Searching crystals of space group Cm for a wanted value of minimum direct gap

Using LDA in SIESTA, we calculated the minimum direct gap of one candidate at a time, looking among 11 crystals of space group Cm for a value of 0.35 eV within 0.06 eV.

Each candidate's mean nearest-neighbour distance had been calculated earlier. The values were as follows.

<table>
<tr><th>candidate</th><th>mean nearest-neighbour distance (Å)</th></tr>
<tr><td>Zn2SeS</td><td>2.34</td></tr>
<tr><td>Zn2CdHg3Te6</td><td>2.70</td></tr>
<tr><td>Zn5Te4Se</td><td>2.55</td></tr>
<tr><td>Ga3AlAs4</td><td>2.44</td></tr>
<tr><td>Y3Sc2Ga3N8</td><td>2.04</td></tr>
<tr><td>In3Se2S</td><td>2.58</td></tr>
<tr><td>Al2GaInN4</td><td>1.92</td></tr>
<tr><td>Cd4TeSe2S</td><td>2.58</td></tr>
<tr><td>Ti2Tl2AsPSe10</td><td>2.45</td></tr>
<tr><td>GaInN2</td><td>1.99</td></tr>
<tr><td>GaIn3TeSe3</td><td>2.61</td></tr>
</table>

The choice was guided by earlier results for crystals of space group Cm: among them, a larger mean nearest-neighbour distance mostly came with a smaller minimum direct gap. We began with Zn2SeS and obtained 1.79 eV. The last value exceeded the target, so Zn2CdHg3Te6, with its larger mean nearest-neighbour distance of 2.70 Å, was calculated next, giving 0.15 eV. According to a straight line through the two latest points, the target corresponded to a mean nearest-neighbour distance near 2.66 Å. We chose GaIn3TeSe3, whose mean nearest-neighbour distance of 2.61 Å came closest, and obtained 0.19 eV. The value lay below the target, so the search moved to a smaller mean nearest-neighbour distance. For Zn5Te4Se, with 2.55 Å, the calculation gave 1.14 eV. Since the last result was too high, a candidate with a larger mean nearest-neighbour distance was taken. For In3Se2S (2.58 Å), 0.32 eV was obtained. This crystal fell within the tolerance, so the search was complete after five runs.